Which of 14 crystals of space group Fmm2 has a density of 5.6 g/cm³, within 0.6 g/cm³? We calculate the density one candidate at a time with PBE in VASP 6.6.1.

The table below gives the known mean atomic mass of every candidate.

```
candidate,mean atomic mass (u)
Mg3CdS4,39.20
Mg2C3,16.93
ZnCd3Se2S2,78.08
GeSb2Te4,118.08
RuSi6,38.51
I,126.90
PrScO,67.29
Au7Pt9,195.91
Sn2Sb2Te,121.71
GdN,85.63
RbTlS,107.30
ScAl7N8,21.62
Rh3Os5,157.49
SiSbSe,76.27
```

In earlier results for crystals of space group Fmm2, candidates with a higher mean atomic mass were mostly those with a higher density. This informs which one we try next.

The first result, for Sn2Sb2Te, is 6.6 g/cm³.

To bring the value down, the search moves to a lower mean atomic mass and takes RbTlS (107.30 u), which gives 3.4 g/cm³.

A straight line through the last two results puts the target at a mean atomic mass of about 117.21 u. The closest remaining candidate is GeSb2Te4 (118.08 u), which gives 5.7 g/cm³.

This is the crystal we were after, which completes the search.